Using the unnamed code at the PBEsol level, we looked for a crystal among 9 crystals that contain titanium whose Debye temperature is 477.9 K, within 10.0 K, one calculation at a time. Earlier calculations give the mean nearest-neighbour distance of each candidate:

```
candidate              mean nearest-neighbour distance (Å)
ZrTiC2 (P4/mmm)                                      2.245
HfTi3CN3 (Pm-3m)                                     2.157
TiTaWC3 (Imm2)                                       2.161
ZrTiZn2O6 (R3)                                       1.952
Ti3Al3Co2IrRu3 (Imm2)                                2.545
HfTiB2 (P4/mmm)                                      2.322
TiAlRu (I4mm)                                        2.598
HfTi2CN2 (I4mm)                                      2.102
TiSiS4 (I4_1/amd)                                    2.181
```

Earlier results for crystals that contain titanium suggest that the Debye temperature is mostly lower where the mean nearest-neighbour distance is larger, and the search uses this as a guide. For HfTi2CN2, the first candidate, the Debye temperature is 728.3 K. The result is above the target, so we moved to Ti3Al3Co2IrRu3, whose mean nearest-neighbour distance is larger at 2.545 Å. It gives 539.6 K. That is too high, so next is a crystal with a larger mean nearest-neighbour distance: TiAlRu, at 2.598 Å. It gives 469.7 K. The search ends with TiAlRu, which gives 469.7 K, after three runs in all.